How the volume per atom of Mo (bcc) depends on share of Mo replaced by Ta

We want the share of Mo replaced by Ta at which Mo (bcc) has a volume per atom of 16.921 Å³, give or take 0.100 Å³. I used MACE-MPA-0 in MACE 0.3.16 to find it. I can only run it at 0, 37.5, 50, 75 and 100 %.

Starting at 75 %, I got 17.476 Å³. This is too high. I needed a second point to see the direction. At 37.5 % I get 16.582 Å³. From the last two runs, a linear estimate gives about 52 %. The closest available choice is 50 %. The result there is 16.884 Å³. This one is within the tolerance. The search is finished.